The question is at which thickness of a film with (001) faces the mean nearest-neighbour distance of TiO2 (Pnma) reaches 1.851 Å, within 0.001 Å. Calculations with PBEsol in GPAW answer it. Calculations are available only at 4.5, 9, 13.5 and 18 Å, so the answer must be chosen from these settings.

The search begins at 18 Å with a value of 1.832 Å. The opening run, at the outermost setting, returned a value that is too low. The remaining candidates all lie on one side of it, so 13.5 Å follows, with a result of 1.834 Å. A further step in the same direction, to 4.5 Å, gives 1.851 Å, the last one having fallen short of the target. This agrees with the target of 1.851 Å within the tolerance, so the search ends after three runs.